Among 10 crystals of space group Cc, a crystal with a band gap of 1.992 eV, within 0.200 eV, is sought. Each candidate is calculated in turn with PBE0@PBE using GPAW 26.7.0. Prior to these calculations, the structures were relaxed with r2SCAN. Each candidate is listed below with its mean atomic mass, which is already known.

| candidate | mean atomic mass (u) |
|---|---|
| Al3GaSb4 | 79.71 |
| HfSnO4 | 60.20 |
| AlGaS3 | 38.58 |
| Na4SnO3 | 32.33 |
| AlInS3 | 47.60 |
| AlAgSeS | 61.47 |
| AgHgAsTe3 | 127.70 |
| GaAl3N4 | 25.84 |
| SiGeO4 | 27.45 |
| GaInS3 | 56.14 |

As a guide, earlier data on crystals of space group Cc show that the band gap is mostly smaller for those whose mean atomic mass is higher. The search starts with GaInS3, which gives 3.098 eV. The value lies above the target, so AlAgSeS, whose mean atomic mass is higher at 61.47 u, is calculated next. It gives 3.381 eV. The result of AlAgSeS did not follow the working rule and moved away from the target. Other factors besides the mean atomic mass are involved, and further candidates are calculated. Since the value exceeds the target, a crystal with a higher mean atomic mass is chosen next. This is Al3GaSb4, at 79.71 u, which gives 1.971 eV. This lies inside the tolerance, which identifies this crystal as the one sought.